The task is to find which of 9 crystals that contain magnesium has an elastic constant C13 of 51.74 GPa, within 2.00 GPa. The elastic constant C13 is calculated for one candidate at a time, with r2SCAN+D3(BJ) in VASP.

Earlier calculations provide the mean nearest-neighbour distance for each of the candidates, which we collect in the table below.

```json
[
  {"candidate": "MgBr2", "structure": "CdI2 type", "mean nearest-neighbour distance (Å)": 2.6633},
  {"candidate": "Mg2SeS", "structure": "P-4m2", "mean nearest-neighbour distance (Å)": 2.4753},
  {"candidate": "Mg2AsCl", "structure": "P3m1", "mean nearest-neighbour distance (Å)": 2.5134},
  {"candidate": "Mg3Sb2", "structure": "P-3m1", "mean nearest-neighbour distance (Å)": 2.8606},
  {"candidate": "MgSiAs2", "structure": "I-42d", "mean nearest-neighbour distance (Å)": 2.4117},
  {"candidate": "Mg3P2", "structure": "P-3m1", "mean nearest-neighbour distance (Å)": 2.5628},
  {"candidate": "MgSnAs2", "structure": "I-42d", "mean nearest-neighbour distance (Å)": 2.6020},
  {"candidate": "MgCl2", "structure": "CdI2 type", "mean nearest-neighbour distance (Å)": 2.4904},
  {"candidate": "MgGeAs2", "structure": "I-42d", "mean nearest-neighbour distance (Å)": 2.4703}
]
```

To decide which candidate to try, we rely on earlier results for crystals that contain magnesium, in which those with a larger mean nearest-neighbour distance mostly have a lower elastic constant C13.

Beginning with MgSiAs2, we find an elastic constant C13 of 57.24 GPa.

The value is too high. A larger mean nearest-neighbour distance should help, so we take MgGeAs2, whose mean nearest-neighbour distance is 2.4703 Å, and obtain 51.73 GPa.

This is the crystal we were looking for, so the search ends here after two runs.